### Adjusting biaxial strain in the (111) plane to bring Nb3Si (Pm-3n) to a target mean nearest-neighbour distance

I want the biaxial strain in the (111) plane at which Nb3Si (Pm-3n) has a mean nearest-neighbour distance of 2.6478 Å, to within 0.0020 Å. The runs are PET-OMat-S calculations in UPET. I can only run the calculations at -2.4, -1.2, 0, +1.2 and +2.4 %.

First run at 0 %: 2.6393 Å.

Stretching a crystal usually moves its atoms apart. With the current value too low, that points me to +1.2 %, and the run there gives 2.6468 Å. That is within the tolerance, so I stop here after two runs.